# Searching films that contain iron for a target net spin moment per atom

Goal: among 8 films that contain iron, one with a net spin moment per atom of 1.14 μB, within 0.05 μB. The net spin moment per atom is calculated per candidate with PBE in Quantum ESPRESSO. Known values of the density of states near the Fermi level from earlier calculations are given for all candidates in the table below.

| candidate | crystal structure | film | DOS within 0.2 eV of the Fermi level (states/eV per atom) |
|---|---|---|---|
| Fe3C2(110) | I4/mmm | 4.0 Å | 0.677 |
| FeB(001) | – | 7 Å, B at the surface | 0.792 |
| Fe2Ru(001) | Fmmm | 18.7 Å | 1.159 |
| FeCo3(110) | P4/mmm | 5.3 Å | 1.244 |
| Fe3Si(110) | Fm-3m | 4.0 Å | 1.066 |
| BeFeNi2(110) | P4/mmm | 7.2 Å | 0.776 |
| Fe2MoB4(001) | Immm | 18.9 Å | 0.522 |
| FeNi2Pt(11-20) | P-6m2 | 3.9 Å | 1.120 |

Earlier results for films that contain iron show that those with a higher density of states near the Fermi level mostly have a larger net spin moment per atom. This guides the choice of the next candidate. The search begins with FeCo3(110), which gives 2.04 μB. The value is too high. FeB(001), with a lower density of states near the Fermi level of 0.792 states/eV per atom, comes next and gives 0.75 μB. Since the value is below the target, the next choice is Fe3Si(110), whose density of states near the Fermi level is higher at 1.066 states/eV per atom. The result is 1.73 μB. The earlier results narrow the wanted density of states near the Fermi level to the range from 0.792 states/eV per atom to 1.066 states/eV per atom. None of the candidates not yet computed lies inside it, so the search stops here. The result closest to 1.14 μB was that of FeB(001), 0.75 μB.